### Which pressure yields the wanted mean nearest-neighbour distance in NbMoN2 (P-6m2)

Which pressure gives NbMoN2 (P-6m2) a mean nearest-neighbour distance of 2.1845 Å? A deviation of up to 0.0010 Å is accepted. The mean nearest-neighbour distance is calculated with PBE in Quantum ESPRESSO. Only 0, 2.5, 5, 7.5 and 10 GPa are open to calculation.

A first calculation at 5 GPa gives 2.1900 Å.
The result is too high, and pressure usually brings the atoms closer together. So 10 GPa is the next setting. It yields 2.1801 Å.
Assuming a straight line through the last two runs, the target falls at about 7.8 GPa. The nearest setting, 7.5 GPa, gives 2.1850 Å.
This is within the tolerance. The search ends.